Which biaxial strain in the (100) plane brings the strain normal to the plane of Mg2SiSnAs4 (I-4) to -2.2 %, within 0.2 %? PBEsol calculations in VASP give the answer. Settings are limited to -2, -1, +1 and +2 %.

At -1 %, the first run gives 1.1 %. Because a crystal that is stretched in a plane usually gets thinner across it, a value that is too high points to +2 % as the next setting. It gives -2.3 %.

This is within tolerance of the target, so the search ends. Interpolation between the runs puts exactly -2.2 % at about +1.91 %.